# Target minimum direct gap of CsClO4 (F-43m): determination of the required thickness of a film with (001) faces

At which thickness of a film with (001) faces does the minimum direct gap of CsClO4 (F-43m) come to 5.68 eV, within 0.03 eV? This is answered by PBE+D3 calculations carried out in SIESTA. The crystal structures were relaxed with PBE before these calculations. Runs are restricted to 4, 8.1, 12.1 and 16.2 Å, and no other settings can be used.

The first run, at 4 Å, gives 5.89 eV. With the end of the range already tried and found too high, the remaining settings all lay on one side. Of these, 8.1 Å was chosen next. It gave 5.66 eV. The target of 5.68 eV is thus met within the tolerance, and the search is concluded after two runs.